This entry records the search for a crystal, among 13 crystals of two elements, with a maximum zone-centre phonon frequency without LO shift of 158.96 cm⁻¹, within 20.00 cm⁻¹. The maximum zone-centre phonon frequency without LO shift is calculated with PET-OMat-S in UPET, one candidate at a time. The following table lists the volume per atom of the candidates, taken from previous calculations.

| candidate | volume per atom (Å³) |
|---|---|
| Co7W (Fm-3m) | 11.3 |
| AgAu3 (Cu3Au type) | 17.9 |
| ZrIn8 (I4/mmm) | 25.6 |
| AlCu (R-3m) | 13.6 |
| Sn2C (antifluorite) | 21.3 |
| SiO2 (P6_422) | 14.0 |
| NbO2 (P4_2/mnm) | 12.3 |
| Ni7W (Fm-3m) | 11.4 |
| ZrNi2 (cubic Laves) | 14.0 |
| NiO (rock salt) | 9.4 |
| HfAu3 (R-3m) | 18.7 |
| YNi2 (cubic Laves) | 15.3 |
| FeMo (CsCl type) | 13.6 |

For crystals of two elements, previous results show a tendency for the maximum zone-centre phonon frequency without LO shift to be lower where the volume per atom is larger. This is used to guide the search.

For the first candidate, Sn2C, the calculation yields 118.37 cm⁻¹. Too low. The search turns to HfAu3, whose volume per atom of 18.7 Å³ is smaller, and finds 132.98 cm⁻¹. This lies below the target. With its smaller volume per atom of 17.9 Å³, AgAu3 is calculated next and gives 142.97 cm⁻¹. This lies within the tolerance around the target of 158.96 cm⁻¹, so this crystal is the one sought. The search required three runs.